For SiSn3 (P3m1), I searched for the biaxial strain in the (0001) plane that sets its mean nearest-neighbour distance to 2.6974 Å, within 0.0010 Å, using PBE in Quantum ESPRESSO 7.5. Only the following settings could be computed: -3, -2, -1 and 0 %.

I started at 0 % and got 2.7073 Å. So far the value was too high. It is well established that stretching a crystal usually moves its atoms apart, so the next setting to try was -1 %, and it gave 2.6971 Å. That result lies within the tolerance, so two runs were all it took. An interpolation between the runs suggests that exactly 2.6974 Å is reached near -0.97 %.